## Finding the biaxial strain in the (111) plane at which TaCo3 (Cu3Au type) reaches a chosen density of states near the Fermi level

This part asks at which biaxial strain in the (111) plane the density of states near the Fermi level of TaCo3 (Cu3Au type) comes to 0.855 states/eV per atom, with a tolerance of 0.006 states/eV per atom. To answer this, calculations were run with PBE in CP2K. A separate method, PBEsol, was used to relax the crystal structures before these calculations were made. Only a fixed set of settings is available for the runs, namely -3, -1.5, 0, +1.5 and +3 %.

Starting at 0 %, the calculated value is 0.894 states/eV per atom. This is too high, and one run alone does not show which way to go, so a second run is made at +1.5 %. It gives 0.937 states/eV per atom. Drawing a straight line through the last two results puts the target at about -1.4 %. The closest available setting is -1.5 %, and there the value is 0.866 states/eV per atom. Since the last step was in the right direction but too small, the next run is made at -3 %. The value there is 0.851 states/eV per atom. This is within the tolerance of the target, so the search ends here. Interpolation between the runs gives about -2.60 % as the setting for exactly 0.855 states/eV per atom.